### Search of crystals of four elements for a wanted effective hole mass

Among 13 crystals of four elements, which one reaches an effective hole mass of 1.45 mₑ, within 0.07 mₑ? Candidates are calculated one by one with SCAN in VASP 6.6.1. For each candidate, the minimum direct gap is available from earlier calculations:

```json
[
  {"candidate": "LaTaSn2O6", "structure": "Fm-3m", "minimum direct gap (eV)": 1.5},
  {"candidate": "CsLuCdS3", "structure": "Cmcm", "minimum direct gap (eV)": 3.2},
  {"candidate": "HfSi2SnO8", "structure": "Cmmm", "minimum direct gap (eV)": 3.6},
  {"candidate": "AlGaInAs3", "structure": "P3m1", "minimum direct gap (eV)": 0.4},
  {"candidate": "Ga5SbAs2P2", "structure": "Imm2", "minimum direct gap (eV)": 0.7},
  {"candidate": "NaAsCO", "structure": "R3m", "minimum direct gap (eV)": 3.3},
  {"candidate": "KScZr2O6", "structure": "Pmm2", "minimum direct gap (eV)": 3.9},
  {"candidate": "AlInAsP", "structure": "P3m1", "minimum direct gap (eV)": 1.2},
  {"candidate": "ScAlGaN3", "structure": "I4mm", "minimum direct gap (eV)": 1.2},
  {"candidate": "K2Be2SbAs", "structure": "P-6m2", "minimum direct gap (eV)": 1.0},
  {"candidate": "La2YAlO6", "structure": "P3m1", "minimum direct gap (eV)": 3.4},
  {"candidate": "AlTlAsP", "structure": "R3m", "minimum direct gap (eV)": 0.4},
  {"candidate": "LuTa2AlO8", "structure": "P2", "minimum direct gap (eV)": 4.4}
]
```

For crystals of four elements, earlier results suggest that a larger minimum direct gap usually comes with a larger effective hole mass, so the choice follows that trend.

For AlTlAsP, the first candidate, the calculation gives 0.09 mₑ. The value falls short, so the choice falls on LaTaSn2O6, which has a larger minimum direct gap of 1.5 eV. It gives 0.47 mₑ. The last two results, joined by a straight line, reach the target at a minimum direct gap of about 4.3 eV. So next is LuTa2AlO8, with 4.4 eV, giving 1.77 mₑ. From a linear estimate, the target should be near a minimum direct gap of 3.7 eV. Among the remaining crystals, HfSi2SnO8 (3.6 eV) is closest and gives 1.52 mₑ. This crystal matches 1.45 mₑ within tolerance, which ends the search.